Among 11 crystals that contain silicon, I searched for one whose c-axis phonon-limited resistivity at 300 K equals 16 μΩ cm to within 4 μΩ cm, using r2SCAN calculations in the unnamed code, one candidate at a time.

For reference, the candidates and their Fermi velocity, known from earlier calculations, are:

| candidate | structure | mean Fermi velocity (×10⁵ m/s) |
|---|---|---|
| Nb2SiC | P-6m2 | 3.1 |
| NbSi2 | I4/mmm | 7.3 |
| SrSi2 | CdI2 type | 6.4 |
| SrCdSi | P-6m2 | 4.3 |
| TaSiC2 | P3m1 | 3.4 |
| ZrHfSiGe | P4/mmm | 4.5 |
| WSi | WC type | 5.2 |
| Cu3Si | I4/mmm | 9.5 |
| Ni2Si | I4/mmm | 6.1 |
| W2SiC | P-6m2 | 5.1 |
| ZrNbSi | P3m1 | 4.7 |

I picked the next candidate using a trend seen in earlier results for crystals that contain silicon, where those with a higher Fermi velocity mostly have a lower c-axis phonon-limited resistivity at 300 K. For the first candidate, SrCdSi, the calculation gives 108 μΩ cm. Because this is too high, I picked NbSi2 next, with a higher Fermi velocity (7.3 ×10⁵ m/s). The calculation yields 14 μΩ cm. This crystal is therefore the one I was looking for.